Maximum zone-centre phonon frequency without LO shift as a selection criterion for crystals that contain silver

A crystal is sought among 12 crystals that contain silver whose maximum zone-centre phonon frequency without LO shift lies within 10 cm⁻¹ of 433 cm⁻¹. The candidates are calculated in turn with PET-MAD-S 1.6, run in UPET. For all candidates the mean atomic mass is known in advance:

```json
[
  {"candidate": "Ag6SnBi (Pmm2)", "mean atomic mass (u)": 121.9},
  {"candidate": "CsAgO (I4/mmm)", "mean atomic mass (u)": 85.6},
  {"candidate": "SrAgBiSe3 (P2_1/m)", "mean atomic mass (u)": 106.9},
  {"candidate": "LuAgSeS (I4_1md)", "mean atomic mass (u)": 98.5},
  {"candidate": "In2Ag3Au3 (Pmm2)", "mean atomic mass (u)": 143.0},
  {"candidate": "CsKAgSbCl6 (P4/nmm)", "mean atomic mass (u)": 61.4},
  {"candidate": "K2AgWF6 (Fm-3m)", "mean atomic mass (u)": 48.4},
  {"candidate": "MgAg2GeS4 (I-4)", "mean atomic mass (u)": 55.1},
  {"candidate": "AgSbF4 (Cmmm)", "mean atomic mass (u)": 50.9},
  {"candidate": "AlAgSeS (I2_12_12_1)", "mean atomic mass (u)": 61.5},
  {"candidate": "ZnCuAgPt (Pmm2)", "mean atomic mass (u)": 108.0},
  {"candidate": "NaAgSe (P4/nmm)", "mean atomic mass (u)": 69.9}
]
```

For crystals that contain silver, earlier results suggest that a higher mean atomic mass usually comes with a lower maximum zone-centre phonon frequency without LO shift, so the choice follows that trend. First, AlAgSeS is calculated, with a maximum zone-centre phonon frequency without LO shift of 419 cm⁻¹. The result is below the target. The next candidate should have a lower mean atomic mass, and CsKAgSbCl6 (mean atomic mass 61.4 u) gives 281 cm⁻¹. With CsKAgSbCl6, the value went in the wrong direction. The mean atomic mass evidently does not decide the result on its own, and the search goes on. A candidate with a lower mean atomic mass should bring the value up. The next one is K2AgWF6, whose mean atomic mass is 48.4 u, and it gives 497 cm⁻¹. Joining the last two results by a straight line gives a mean atomic mass of about 52.3 u for the target. Among those left, AgSbF4 is closest, at 50.9 u, and it gives 435 cm⁻¹. This crystal is the one sought, and the search ends.